HfN (rock salt): density against share of Hf replaced by In

Which share of Hf replaced by In brings the density of HfN (rock salt) to 9.485 g/cm³, within 0.300 g/cm³? r2SCAN calculations in the unnamed code give the answer. Runs are possible only at 0, 25, 50, 75 and 100 %.

The first run, at 0 %, gives 13.798 g/cm³. Because the first run already sits at the end of the available range and its result is too high, the search continues on the one remaining side with 50 %, which yields 10.743 g/cm³. The linear estimate from the last two runs is about 71 %, so the next run is at 75 %, the nearest setting: 9.415 g/cm³. With this result inside the tolerance, the search is complete.

All runs described above, in the order they were made:

```
share replaced (%),density (g/cm³)
0,13.798
50,10.743
75,9.415
```